## Matching a wanted Young's modulus within a set of crystals of space group Cm that contain arsenic

This brief records a search among 15 crystals of space group Cm that contain arsenic for a Young's modulus of 92 GPa (tolerance 3 GPa). Each candidate is calculated in turn with UPET at the PET-OMat-S level.

For each candidate, the formation energy has already been calculated. These values are as follows.

```
candidate      formation energy (eV/atom)
Al5GaInAs7                          -0.42
Al5As2P3                            -0.57
Al3InSb3As                          -0.18
In5AsP3N                            -0.11
Al3GaIn2SbAs5                       -0.31
GaIn2SbAs2                          -0.19
Al5AsP3N                            -0.62
Ga3In4AsP6                          -0.29
GaIn4Sb3As2                         -0.16
AlInAuAs3                           -0.10
Al5InAs2N4                          -0.56
Ga5AsP3N                            -0.31
TaNb3Bi2As2                         -0.11
In6SbAs5                            -0.20
In6SbAs2P3                           0.00
```

Earlier results for crystals of space group Cm that contain arsenic show that those with a higher formation energy mostly have a lower Young's modulus. This relation guides the choice of the next candidate.

The search starts with In6SbAs2P3, and the result is 50 GPa. The value lies below the target. Moving to a lower formation energy, the next choice is In6SbAs5 (formation energy: -0.20 eV/atom), with the result 60 GPa. Since the value falls short of the target, the next candidate has a lower formation energy. This is Al5GaInAs7 (-0.42 eV/atom), which yields 92 GPa. This candidate satisfies the target within the tolerance, which completes the search after three runs.